A beginner's guide to choosing among crystals of space group P-3m1 by net spin moment per atom

The task is to pick, from 14 crystals of space group P-3m1, the one whose net spin moment per atom is 0.191 μB within 0.040 μB. We work through the candidates one by one, using WC in FLEUR MaX-R8.1. Before these calculations, the crystal structures had been relaxed with a different method, PBEsol. Here is the density of states near the Fermi level for each candidate, as found in earlier calculations.

| candidate | DOS within 0.2 eV of the Fermi level (states/eV per atom) |
|---|---|
| NdAuPb | 5.5 |
| NiRh2 | 1.6 |
| EuAl2Si2 | 1.1 |
| CaMn2P2 | 0.7 |
| Cs2HfTiBr6 | 0.3 |
| HfCrN2 | 0.3 |
| Pr2TeO2 | 3.4 |
| Pr2SO2 | 3.3 |
| Fe2N | 1.1 |
| Ti2CrN3 | 0.5 |
| Co2Rh | 1.1 |
| VMnSb2 | 0.9 |
| SrMn2P2 | 0.7 |
| BaMn2P2 | 0.7 |

Earlier results for crystals of space group P-3m1 show that those with a higher density of states near the Fermi level mostly have a larger net spin moment per atom. We can use this to guide our choice.

Starting with NdAuPb, we get a net spin moment per atom of 1.249 μB. The result is above the target. Following the rule of thumb, we move to a lower density of states near the Fermi level and choose EuAl2Si2 (1.1 states/eV per atom), which gives 1.373 μB. Against our expectation, EuAl2Si2 gives a result further from the target. Clearly more than the density of states near the Fermi level matters here, and we carry on. To bring the value down toward the target, we try Cs2HfTiBr6, with a lower density of states near the Fermi level of 0.3 states/eV per atom. The result is 0.190 μB. We are now close enough to the target of 0.191 μB, and this crystal is the one we wanted.